Among 9 crystals that contain aluminium, we seek one with an effective hole mass of 1.29 mₑ to within 0.02 mₑ, calculating the effective hole mass with PW91 in SIESTA for one candidate at a time. The calculations employ structures relaxed in advance with PBEsol. The candidates are listed below together with their minimum direct gap, as obtained in earlier calculations.

| candidate | structure | minimum direct gap (eV) |
|---|---|---|
| Al5GaSb6 | P3m1 | 0.6 |
| AlGa2AsP2 | P3m1 | 1.5 |
| AlGa5As6 | P3m1 | 0.7 |
| LaAlO3 | P2_1/m | 4.5 |
| Y2Sc2Al3N7 | Cm | 1.5 |
| AlB2PN2 | P3m1 | 1.4 |
| Sc2Al3Ga2N7 | Cm | 2.5 |
| AlGaB2N4 | Amm2 | 3.3 |
| Al2GaIn2As5 | Cm | 0.7 |

For crystals that contain aluminium, earlier data suggest that the effective hole mass is mostly larger where the minimum direct gap is larger, which is used to direct the search.

We begin with AlGa2AsP2, for which the effective hole mass is 0.19 mₑ.

The result is below the target, so LaAlO3, with a larger minimum direct gap of 4.5 eV, is calculated next and gives 1.28 mₑ.

The target is reproduced within the tolerance, and this crystal is accordingly selected.